### Al4Cu15 (P4/mmm): biaxial strain in the (001) plane required for a given density

The biaxial strain in the (001) plane is sought at which the density of Al4Cu15 (P4/mmm) comes to 7.559 g/cm³, within 0.007 g/cm³. The density is calculated with PET-MAD-S 1.6 in UPET. Runs can be made only at -3, -2, -1 and 0 %.

First result, at -2 %, is 7.607 g/cm³. Result so far: too high. Known relation: stretching a crystal usually lowers its density. Next setting accordingly: -1 %. Value: 7.557 g/cm³. The target is 7.559 g/cm³, and this result is within the tolerance. Total: two runs. For exactly 7.559 g/cm³, interpolation between runs points to about -1.04 %.